A refractive index of 3.058, within 0.050, is to be found among 13 crystals of space group Cmc2_1. Calculations with PBEsol in the unnamed plane-wave code are carried out for one candidate at a time. From earlier calculations, the minimum direct gap is known for each of the candidates. The table below gives these values.

```
candidate  minimum direct gap (eV)
SrZnF4                         4.7
Mg2CdSeS2                      2.3
MgZrTiO5                       3.4
Al3As2P                        1.9
LaTaO4                         3.5
Al2GaN3                        3.3
ScTaO4                         3.5
Mg2AsN3                        2.8
Ga2BP3                         1.4
Al3P2N                         2.0
Ge2N2O                         2.9
Si2N2O                         4.9
Cu2SiS3                        1.5
```

The choice is guided by a trend seen in earlier results for crystals of space group Cmc2_1: among them, a larger minimum direct gap mostly goes with a lower refractive index.

The search begins with Ge2N2O, and its refractive index is found to be 2.039.

A crystal with a smaller minimum direct gap is needed because the last value is too low. The choice falls on Ga2BP3 (minimum direct gap 1.4 eV), which gives 3.313.

This result is too high, so a crystal with a larger minimum direct gap is taken next: Al3As2P, with a minimum direct gap of 1.9 eV. It gives 3.026.

This crystal is therefore the one that was sought, and the search ends.